Our task is to find, among 11 crystals of three elements, a crystal with a formation energy of -0.4170 eV/atom, within 0.0700 eV/atom. Each candidate is calculated in turn with SevenNet-l3i5, using SevenNet 0.13.0. From earlier calculations we already know the mean nearest-neighbour distance of each candidate, as listed in the following table.

| candidate | mean nearest-neighbour distance (Å) |
|---|---|
| GaInP2 (P-4m2) | 2.449 |
| Hg2SeS (P3m1) | 2.643 |
| Pd4Pt2Si3 (Amm2) | 2.466 |
| HfTiN2 (C2/m) | 2.181 |
| CuSnO3 (R32) | 2.053 |
| Zn2CdO3 (C2) | 2.039 |
| CoNi6Pt (R-3m) | 2.386 |
| HfSnO4 (P-4m2) | 2.047 |
| Al4GaCo5 (P4/mmm) | 2.470 |
| SnPb4Se5 (I4/mmm) | 3.076 |
| AgRu3Si2 (P6/mmm) | 2.535 |

Within crystals of three elements, earlier results show that a higher formation energy is mostly found together with a larger mean nearest-neighbour distance, and we let this guide the choice.

The first candidate is Pd4Pt2Si3, and the calculation gives a formation energy of -0.7067 eV/atom.

To raise the result, a candidate with a larger mean nearest-neighbour distance is selected: AgRu3Si2 (2.535 Å), giving -0.0206 eV/atom.

By a linear estimate from the last two results, the target should lie at a mean nearest-neighbour distance of about 2.495 Å. The candidate left that comes nearest is Al4GaCo5, with 2.470 Å, and its result is -0.5818 eV/atom.

So the search comes to an end without finding the crystal. If the guiding rule holds, its mean nearest-neighbour distance ought to lie between 2.470 Å and 2.535 Å, and the results gathered so far agree with that, but no candidate we have not yet tried has a mean nearest-neighbour distance in this range. The closest value we obtained was -0.5818 eV/atom, for Al4GaCo5.